Which of 9 crystals that contain zirconium has an effective electron mass of 0.32 mₑ, within 0.03 mₑ? Candidates are calculated one at a time with revPBE in SIESTA 5.4.2. Before these calculations, each structure was relaxed with PBEsol.

From earlier calculations, the candidates have the following values of minimum direct gap:

```
candidate           minimum direct gap (eV)
Zr3Si3N8 (R3)                          2.48
ZrSi4GeN8 (F-43m)                      3.26
ZrSiC2 (P6_3mc)                        0.91
ZrHf3S8 (Pmm2)                         0.81
Zr3GeO8 (Pmm2)                         2.18
ZrHf3O8 (Pmm2)                         4.53
BaZrAl2O6 (I-42m)                      3.06
Ba2ZrPbO6 (P4/mmm)                     0.73
ZrZnO3 (R3c)                           4.10
```

Earlier results for crystals that contain zirconium indicate that those with a larger minimum direct gap mostly have a larger effective electron mass, and the search uses this.

First, ZrZnO3 is calculated. Its effective electron mass is 0.53 mₑ. Next, with a smaller minimum direct gap: ZrSi4GeN8 (3.26 eV), giving 0.31 mₑ. This crystal is the match, found after two runs.